# Search among crystals that contain sodium for a target minimum direct gap

Among 16 crystals that contain sodium, one with a minimum direct gap of 1.4 eV is sought. The tolerance is 0.2 eV. Calculations use GLLB-SC in GPAW and cover one candidate per run. Each crystal structure was first relaxed with PBEsol. The present values were calculated afterwards.

Known mean atomic masses of the candidates:

```
candidate    structure  mean atomic mass (u)
Na2PtH6          Fm-3m                  27.5
NaCoO2            R-3m                  28.5
Na3SbSe4         I-43m                  63.3
NaNbO3            Pnma                  32.8
NaS              P-62m                  27.5
KNaTa2O6          Amm2                  52.0
NaNbN2            R-3m                  36.0
Na2Ga2Te3Se       Fmm2                  80.9
NaTlO2            R-3m                  64.8
NaLi2AgH8N4         C2                  13.1
NaScHf2O6         Pmm2                  52.1
NaGaO2          Pna2_1                  31.2
Na3BiO4           Cmmm                  42.7
NaBiS2        I4_1/amd                  74.0
CsNaPb2Br6      P4/mmm                 105.0
Na2NbNO6           R32                  24.9
```

Among crystals that contain sodium, a higher mean atomic mass mostly goes with a smaller minimum direct gap. Earlier results show this. The search uses it as a guide.

The first calculation is for NaLi2AgH8N4. The result is 5.0 eV. Too high. The next pick is NaTlO2, whose mean atomic mass is higher, at 64.8 u. It gives 2.2 eV. A linear estimate from the last two results gives a mean atomic mass of about 79.6 u. The closest remaining candidate is Na2Ga2Te3Se, with 80.9 u. Its result is 1.3 eV. This crystal matches the target of 1.4 eV. The search is complete after three runs.